The question was which of 9 crystals that contain barium had a band gap of 1.665 eV, within 0.100 eV. We calculated the band gap one candidate at a time, with optB88-vdW in CP2K. All the crystal structures had been relaxed beforehand with r2SCAN, and those were the structures the calculations used. For every candidate the mean atomic mass was on hand from the start, listed in the table below.

```
candidate                  mean atomic mass (u)
Ba2ZnN2 (I4/mmm)                          73.61
BaTiO3 (cubic perovskite)                 46.64
BaSr2Ti3O9 (P4/mmm)                       40.01
BaSr2Sn3O9 (P4/mmm)                       54.18
BaTiSi3O9 (P-6c2)                         29.53
Ba2YCu3O7 (Pmmm)                          51.25
BaPb3 (R-3m)                             189.73
Ba2TiSnO6 (P4/mmm)                        53.72
BaTeF6 (Fdd2)                             47.36
```

For crystals that contain barium, earlier results suggested that when the mean atomic mass was higher, the band gap was mostly smaller. That steered the choice.

The search began with Ba2ZnN2, at 0.498 eV.

It was too low, so we went for a crystal with a lower mean atomic mass. That was BaTiO3, at 46.64 u, and it came out at 1.726 eV.

That matched 1.665 eV, which made this the crystal we had been after.